## Selecting from crystals of three elements a crystal of given formation energy

Among 12 crystals of three elements, we look for one whose formation energy comes to -0.548 eV/atom within 0.070 eV/atom, calculating the formation energy with AM05 in SIESTA 5.4.2 for one candidate after another.

Earlier calculations provide the volume per atom for every candidate, as collected below.

```
candidate	volume per atom (Å³)
CdSiO3 (R32)	10.32
Ba3Pb2O7 (I4/mmm)	17.28
Sr2AgO4 (I4/mmm)	14.63
Cs3KAu4 (Im-3m)	35.94
CuScO2 (P4/mmm)	10.34
Ga2CdS4 (I-4)	22.67
LuPO4 (I4_1/amd)	11.46
InNi9Sn2 (P-6m2)	13.40
Ga2CdO4 (I-4)	14.47
ZnPbTe2 (R-3m)	28.29
Al5AuS8 (F-43m)	18.49
MgGeAs2 (P3m1)	25.97
```

Earlier results for crystals of three elements show that those with a larger volume per atom mostly have a higher formation energy as well, and this guides the choice among the candidates. We begin with CuScO2, for which the calculation gives -1.884 eV/atom. To raise the result, a crystal with a larger volume per atom is chosen, namely Ga2CdS4 at 22.67 Å³, and it yields -0.690 eV/atom. Taking the last two results as lying on a straight line, one expects the target near a volume per atom of 24.14 Å³. We therefore calculate MgGeAs2, whose volume per atom of 25.97 Å³ is the closest left, and obtain -0.101 eV/atom. Taken together, the results so far and the rule that guided the search place the wanted crystal at a volume per atom between 22.67 Å³ and 25.97 Å³. None of the candidates not yet computed falls within that interval, so the search ends here without a match. The closest result was that of Ga2CdS4, at -0.690 eV/atom.